The aim was to find which of 16 crystals of space group Pm that contain phosphorus has a formation energy of -0.3102 eV/atom to within 0.0200 eV/atom. Candidates were calculated one after another with VASP at the PBEsol level. Earlier calculations provide the volume per atom for every candidate. These values are given below.

```
candidate      volume per atom (Å³)
AlGa5P6                       20.16
Ga3SbAsP                      23.52
Ga7BP8                        18.80
AlGaIn6P8                     24.06
In6As4PN                      25.19
FeNiP2Br2                     16.68
NbSb2PO10                     13.93
Ga3InAs2P2                    22.59
Ga5InAs4P2                    22.66
Al4AsP2N                      18.01
Ga3In5Sb4P4                   27.64
Al8Sb3As2P3                   24.16
Al4Ga3InAs2P6                 21.51
Al6Sb3As2P                    25.51
Ga5InSb3P3                    24.92
Ga2In2SbP3                    24.50
```

Among crystals of space group Pm that contain phosphorus, a larger volume per atom has been found in earlier results to go mostly with a higher formation energy, and the selection was guided accordingly.

The calculation for Ga5InSb3P3, chosen as the first candidate, yielded -0.1907 eV/atom. The result lay above the target. Accordingly, a candidate with a smaller volume per atom was selected, namely Ga3SbAsP (23.52 Å³), which gave -0.2369 eV/atom. A straight line through the last two results put the target at a volume per atom of about 21.30 Å³. Of the candidates left, Al4Ga3InAs2P6 came nearest, at 21.51 Å³, and gave -0.4263 eV/atom. Fitting a straight line to the last two results pointed to a volume per atom of about 22.74 Å³. Next was Ga5InAs4P2, with 22.66 Å³, the nearest available. Result: -0.3024 eV/atom. This crystal is therefore the one that was sought, and the search was ended.